### Volume per atom of Ca3WO6 (R-3) as a function of pressure

This section describes a search for the pressure that brings the volume per atom of Ca3WO6 (R-3) to 13.518 Å³, within a tolerance of 0.080 Å³. All runs used SevenNet-l3i5 in SevenNet. Runs could be performed only at 0, 4, 8 and 16 GPa.

At 16 GPa, the first calculation yields 12.825 Å³. At this point the value is too low. It is known that pressure lowers the volume per atom. Following this, we chose 8 GPa, which gives 13.506 Å³. This is within the tolerance, so the search is complete.